At what biaxial strain in the (001) plane does the volume per atom of CuSe (P4/nmm) come to 18.060 Å³, within 0.020 Å³? To answer this, we carried out LDA calculations with CP2K. The setting can take only the values 0, +0.8, +1.6 and +2.4 %, and no other values were available for the calculations.

The search begins at 0 %, with a result of 17.910 Å³. At this point the value is too low. It is known that stretching a crystal usually gives it more volume. Following this, we chose +0.8 %, which gives 18.064 Å³. The result falls within the tolerance, which completes the search after two runs.